This memo covers a search through 13 crystals of space group P3m1 for a maximum atomic spin moment of 2.03 μB, with a tolerance of 0.08 μB. I run WC calculations in FLEUR on one candidate at a time. All structures used here had already been relaxed with PBE. From earlier calculations I already have the density of states near the Fermi level of every candidate. They are listed here.

```
candidate   DOS within 0.2 eV of the Fermi level (states/eV per atom)
AlCoAg                                                           0.77
Co2Ni2SiGe                                                       0.79
InCoAu2Sb                                                        1.07
NiRu                                                             1.56
TiMoN2                                                           0.56
Co7SiGe                                                          1.16
InCoAu2Sn                                                        0.97
InCoAu2Bi                                                        1.01
FeCoPd                                                           1.18
TiCr4CN4                                                         0.73
CoPdPt                                                           1.11
TiW3CN3                                                          0.49
AlCoCu                                                           0.88
```

I picked the candidate using earlier results for crystals of space group P3m1, where the maximum atomic spin moment is mostly larger when the density of states near the Fermi level is higher.

I began with AlCoAg. Its maximum atomic spin moment comes out as 1.12 μB. That is too low, so the next candidate should have a higher density of states near the Fermi level. I chose InCoAu2Sb, whose density of states near the Fermi level is 1.07 states/eV per atom. It gives 1.62 μB. Since the result is below the target, I picked a crystal with a higher density of states near the Fermi level: FeCoPd, at 1.18 states/eV per atom. It gives 2.81 μB. A straight line through the last two points gives a target density of states near the Fermi level of roughly 1.11 states/eV per atom. Among those left, CoPdPt is closest at 1.11 states/eV per atom, and its result is 2.03 μB. That matches the target of 2.03 μB, and the search ends after four runs.